A target density for Li5CuSO2 (P4/mmm): search over the biaxial strain in the (001) plane

The density of Li5CuSO2 (P4/mmm) is to be brought to 2.289 g/cm³, within 0.005 g/cm³. The required biaxial strain in the (001) plane is found by runs with PBE, done in VASP. Available settings: -1.2, 0, +1.2 and +2.4 %. No other settings can be run.

First, +1.2 % is tried. It gives 2.327 g/cm³. +2.4 % is chosen next. The reason is that the current value is too high and stretching a crystal usually lowers its density. The run at +2.4 % gives 2.290 g/cm³. The result is close enough to 2.289 g/cm³, and the search is complete.